At which biaxial strain in the (0001) plane does the minimum direct gap of Mg8TeSe3S4 (P3m1) reach 2.10 eV, within 0.01 eV? Calculations with HSE06@PBE in GPAW 26.7.0 answer this. A relaxation with PBE preceded these calculations and fixed the structures. Calculations are available only at the following settings: 0, +0.75, +1.5 and +2.25 %.

A first calculation at +2.25 % yields 2.13 eV. Starting at an extreme setting gave a value above the target. The remaining candidates therefore all lie on one side, and +1.5 % is tried next. The result is 2.10 eV. Here the result meets the tolerance, and the search ends.